The aim is to find the biaxial strain in its plane that gives Mo2Se3S (single layer) a mean nearest-neighbour distance of 2.4823 Å, to within 0.0020 Å. Runs with Stillinger-Weber in LAMMPS settle the question. Runs are available only at the following settings: -1.6, -0.8, 0, +0.8 and +1.6 %.

The search starts at 0 %, which gives 2.4633 Å.

At this point the value is too low. We know that stretching a crystal usually moves its atoms apart. Following that, the next choice is +1.6 %, and the result is 2.4835 Å.

The result lies within the tolerance, and the search is finished.

By interpolation between the runs, 2.4823 Å exactly corresponds to about +1.505 %.